Which of the crystals of the Cu3Au type has the wanted net spin moment per atom?

Among 10 crystals of the Cu3Au type, which one reaches a net spin moment per atom of 1.72 μB within 0.05 μB? The net spin moment per atom is calculated for a single candidate at a time, using WC in FLEUR MaX-R8.1. We took the crystal structures as relaxed beforehand with PBEsol. From earlier calculations, the density of states near the Fermi level of each candidate is already known, and the table below lists these values.

| candidate | DOS within 0.2 eV of the Fermi level (states/eV per atom) |
|---|---|
| Fe3Sn | 0.86 |
| GdPt3 | 0.67 |
| Fe3Si | 0.93 |
| PrPt3 | 2.01 |
| Fe3Ge | 0.76 |
| Co3Pd | 1.11 |
| MnPt3 | 0.81 |
| FePt3 | 1.14 |
| Ce3In | 3.26 |
| GdIr3 | 1.02 |

Previous results for crystals of the Cu3Au type point to a simple trend, in which those with a higher density of states near the Fermi level mostly have a smaller net spin moment per atom. The choice of candidates follows this trend.

Fe3Sn goes first, with a net spin moment per atom of 1.61 μB. To bring the result up, we choose GdPt3, whose density of states near the Fermi level is lower at 0.67 states/eV per atom. The calculation gives 1.76 μB. Its value matches the target of 1.72 μB within the tolerance, so this is the crystal the search was meant to find.